For In2CuSnO6 (P-6m2), the goal is a lattice parameter a of 3.545 Å within 0.006 Å, and the pressure that gives it is sought through PET-OMat-S calculations in UPET 0.3.1. Runs are possible at 0, 5, 10 and 20 GPa only, so the answer has to be one of these settings.

At 20 GPa, the first run yields 3.459 Å. It is known that pressure usually shortens the lattice parameters. With the current value too low, this points to 10 GPa, and the result there is 3.512 Å. The last two runs, joined by a straight line, point to about 3.8 GPa. The run is made at 5 GPa, the nearest available setting, with a result of 3.544 Å. With this value inside the tolerance, the search stops after three runs.